### Setting the volume per atom of ZrMo5N6 (C2/m) through the biaxial strain in the (001) plane

We search for the biaxial strain in the (001) plane that brings the volume per atom of ZrMo5N6 (C2/m) to 10.259 Å³ ± 0.020 Å³. All runs use r2SCAN in VASP. Only the settings -0.8, 0, +0.8 and +1.6 % can be used.

First run: 0 %, giving 10.376 Å³. The current result is too high. It is known that stretching a crystal usually gives it more volume. This points to -0.8 %, which gives 10.256 Å³. That is close enough to 10.259 Å³. No further runs are needed.